### The strain along [001] under uniaxial stress at which CsAu (CsCl type) reaches a target density

The task is to set the strain along [001] under uniaxial stress so that the density of CsAu (CsCl type) is 7.62 g/cm³, give or take 0.01 g/cm³. We use PBEsol calculations in VASP. The runs are limited to -3.6, -2.4, -1.2 and 0 %.

We begin with a run at -1.2 %. It gives 7.59 g/cm³. The value so far is too low. We know that stretching a crystal usually lowers its density. So the next run used -2.4 %. It gave 7.62 g/cm³. So the target of 7.62 g/cm³ is met within the tolerance. It took two runs.